## Searching sulfur vacancies in crystals that contain sulfur for a chosen defect formation energy

Here the target is a defect formation energy of 3.997 eV, within 0.080 eV. There are 14 sulfur vacancies in crystals that contain sulfur to choose from. We work through them one at a time with PBE+D3(BJ) in VASP 6.6.1.

Earlier calculations give the maximum shift of a host atom of each candidate. They are listed below.

<table>
<tr><th>candidate</th><th>crystal structure</th><th>defect</th><th>max. shift of a host atom (Å)</th></tr>
<tr><td>HfS2</td><td>CdI2 type</td><td>S vacancy, cell of 26 atoms</td><td>0.310</td></tr>
<tr><td>Pt2Se3S</td><td>Pm</td><td>S vacancy, cell of 23 atoms</td><td>0.091</td></tr>
<tr><td>VCrS4</td><td>P-6m2</td><td>S vacancy (next to 3 V), cell of 23 atoms</td><td>0.426</td></tr>
<tr><td>PtSeS</td><td>P3m1</td><td>S vacancy, cell of 26 atoms</td><td>0.137</td></tr>
<tr><td>WTeS</td><td>P-6m2</td><td>S vacancy, cell of 23 atoms</td><td>0.041</td></tr>
<tr><td>Hf2TiS6</td><td>C2/m</td><td>S vacancy (next to 2 Hf and 1 Ti), cell of 26 atoms</td><td>0.296</td></tr>
<tr><td>W3MoSe3S5</td><td>Cm</td><td>S vacancy (site 3 of 5), cell of 23 atoms</td><td>0.073</td></tr>
<tr><td>ZrMoS4</td><td>Pmma</td><td>S vacancy (next to 1 Mo and 2 Zr), cell of 23 atoms</td><td>0.324</td></tr>
<tr><td>NbWSe2S2</td><td>P3m1</td><td>S vacancy (next to 3 Nb), cell of 23 atoms</td><td>0.210</td></tr>
<tr><td>PtSnSe2S2</td><td>P3m1</td><td>S vacancy (next to 3 Pt), cell of 23 atoms</td><td>0.134</td></tr>
<tr><td>TiMoSe2S2</td><td>P3m1</td><td>S vacancy (site 2 of 4), cell of 35 atoms</td><td>0.140</td></tr>
<tr><td>TaWS4</td><td>P-6m2</td><td>S vacancy (next to 3 W), cell of 23 atoms</td><td>0.040</td></tr>
<tr><td>SnS2</td><td>P6_3mc</td><td>S vacancy (site 1 of 2), cell of 23 atoms</td><td>0.672</td></tr>
<tr><td>WMo2S6</td><td>Cm</td><td>S vacancy (site 4 of 6), cell of 26 atoms</td><td>0.073</td></tr>
</table>

Earlier work on sulfur vacancies in crystals that contain sulfur helps here. In those crystals, the defect formation energy mostly falls as the maximum shift of a host atom rises. So we pick candidates accordingly. Our first choice is the S vacancy in PtSnSe2S2. The calculation gives 2.170 eV. A smaller maximum shift of a host atom should bring the value up. So we try the S vacancy in WTeS, at 0.041 Å. The result is 4.035 eV. This crystal meets the target of 3.997 eV. The search is complete.